# Control of the volume per atom of SrCaTaGaO6 (I-4) by biaxial strain in the (001) plane

The question was at which biaxial strain in the (001) plane the volume per atom of SrCaTaGaO6 (I-4) comes to 12.17 Å³, within 0.03 Å³. We answered it with r2SCAN calculations in VASP 6.6.1. Runs can be performed at 0, +1.2, +2.4 and +3.6 %, and at no other setting.

We started at 0 % and obtained 11.97 Å³. So far the result is too low. It is known that stretching a crystal usually gives it more volume. The search therefore moves to +2.4 %. There the value is 12.33 Å³. The last two runs define a straight line that meets the target at roughly +1.3 %. The nearest setting we could use was +1.2 %, and it gave 12.15 Å³. This meets the tolerance. In total, the search required three runs.